The task was to set the share of Ga replaced by Al so that GaN (wurtzite) had a density of 4.672 g/cm³, within 0.100 g/cm³. Calculations with PBE in VASP 6.6.1 answered it. The answer had to come from runs at 0, 16.7, 50, 83.3 and 100 %. Those were the only settings allowed.

We started at 16.7 %. The result was 5.497 g/cm³. That was too high. One run did not show which way to go, so we tried 0 %. It gave 5.909 g/cm³. A straight line through the last two runs reached the target at about 50 %. The nearest available setting was 50 %. It gave 4.627 g/cm³. This lay within the tolerance of the target, so we stopped.